The question is which of 12 point defects in crystals that contain aluminium has a maximum gap near the Fermi level of 3.2 eV, within 0.1 eV. I calculated the maximum gap near the Fermi level for one candidate at a time, with LDA in VASP 6.6.1. The distance to the site's neighbours of every candidate is already known from earlier calculations. I have listed them below.

\begin{tabular}{lrrr}
\hline
candidate & crystal structure & defect & mean distance to neighbours (Å) \\
\hline
Al5GaSb6 & P3m1 & Zn-doped, cell of 36 atoms & 2.591 \\
Al4AsP3 & Amm2 & Hg-doped, −1.2\% biaxial strain in the (001) plane, cell of 32 atoms & 2.510 \\
AlGa5AsP5 & Pm & Sn-doped, cell of 24 atoms & 2.519 \\
AlSb & I-4m2 & 6.25\% Sn, −1.5\% biaxial strain in the (001) plane & 2.825 \\
AlGaB2N4 & P3m1 & O-doped, cell of 32 atoms & 1.429 \\
LiAlC2O6 & R-3 & N-doped, cell of 40 atoms & 1.300 \\
Al3GaO6 & R3 & Zr-doped, cell of 40 atoms & 2.106 \\
Al3Ga3As5P & P3m1 & Si-doped, cell of 48 atoms & 2.368 \\
Mg2NbAlO6 & R3 & Ge-doped, cell of 40 atoms & 1.940 \\
AlAs & wurtzite & P-doped, cell of 36 atoms & 2.379 \\
GaAlN2 & P3m1 & 25\% Sn & 2.170 \\
GaAl3N4 & P3m1 & C-doped, cell of 32 atoms & 1.943 \\
\hline
\end{tabular}

Earlier results tell us something about point defects in crystals that contain aluminium. When the distance to the site's neighbours is larger, the maximum gap near the Fermi level is mostly smaller. I relied on that.

The first candidate is Zn-doped Al5GaSb6. Its maximum gap near the Fermi level comes out as 0.4 eV. This falls short. O-doped AlGaB2N4 has a smaller distance to the site's neighbours, 1.429 Å, so I tried it next. It gives 2.0 eV. The result is below the target. I moved to a crystal with a smaller distance to the site's neighbours, N-doped LiAlC2O6 with 1.300 Å. It comes out at 3.1 eV. So this is the crystal that meets 3.2 eV.